## Matching a target electron affinity within a set of sheets that contain germanium

Which of 12 sheets that contain germanium has an electron affinity of 3.8 eV, within 0.1 eV? To find out, we calculate the electron affinity for one candidate after another with HSE06 in VASP 6.6.1. The crystal structures used here had been relaxed beforehand with rev-vdW-DF2. For each candidate, the band gap is known from earlier work, and the table below summarises it.

```
candidate,form,band gap (eV)
Ge2TeSe,single layer,0.91
TiGeO3,single layer,2.88
GeS,3 layers,2.01
Ge3SnSe4,2 layers,1.32
La2GeI2,2 layers,0.73
GeTe,single layer,0.53
Ge2BiSbSe5,"turned 180°, Se over Sb",0.69
Sc2Ge2Se5,single layer,1.36
GeC,3 layers,1.43
GeSnS3,single layer,2.60
Ge4SeS3,single layer,1.78
GePbPBr,single layer,1.23
```

Since earlier results for sheets that contain germanium show that those with a larger band gap mostly have a smaller electron affinity, we let the band gap guide which candidate comes next.

The search begins with Sc2Ge2Se5, at 4.7 eV. The target lies below this value. The next crystal should have a larger band gap, and GeSnS3, at 2.60 eV, is chosen. Its result is 3.5 eV. A straight line through the last two results puts the target at a band gap of about 2.29 eV. Of the remaining candidates, GeS comes nearest with 2.01 eV, and it gives 3.3 eV. The result for GeS moved away from the target, against the rule of thumb, so the band gap is clearly not all that counts. The search continues. Because the result is too low, we choose GeC next, whose band gap of 1.43 eV is smaller. Its value is 3.9 eV. This crystal therefore fulfils the search, which ends after four runs.